Crystals of space group P2 screened for a wanted effective hole mass

We searched 13 crystals of space group P2 for one with an effective hole mass of 1.235 mₑ, within 0.070 mₑ. Each candidate was calculated in turn with r2SCAN in VASP.

We list below the band gap of each candidate. The values come from earlier calculations.

| candidate | band gap (eV) |
|---|---|
| ZrHfSiGeO8 | 4.74 |
| Ca2AgAu3Si2S8 | 1.34 |
| V2GaInO8 | 1.92 |
| In8As5P3 | 0.42 |
| ZnCd5SeS5 | 1.53 |
| Al8As5P3 | 1.74 |
| Si3GeO8 | 5.14 |
| YTaNbInO8 | 3.93 |
| HfSn3O8 | 3.03 |
| Y2TaNbO8 | 4.03 |
| Ga8As5P3 | 1.44 |
| AlGa5SbAs5 | 0.83 |
| HfTi3O8 | 3.16 |

For crystals of space group P2, earlier results show that the effective hole mass is mostly larger where the band gap is larger. The search made use of this.

1. HfTi3O8 was calculated first. It gives 1.500 mₑ.
2. The value is too high. The next candidate, HfSn3O8, has a smaller band gap of 3.03 eV and gives 2.412 mₑ.
3. For HfSn3O8, the value went the wrong way. The band gap alone does not decide the result. To lower the result, we chose In8As5P3, whose band gap is smaller (0.42 eV). This gives 0.079 mₑ.
4. A linear estimate places the target near a band gap of 1.71 eV. The closest remaining candidate is Al8As5P3, with 1.74 eV, which gives 0.306 mₑ.
5. To raise the result, we chose V2GaInO8, whose band gap is larger (1.92 eV). This gives 1.198 mₑ.

The result is within the tolerance, so the search ends with this crystal after five runs.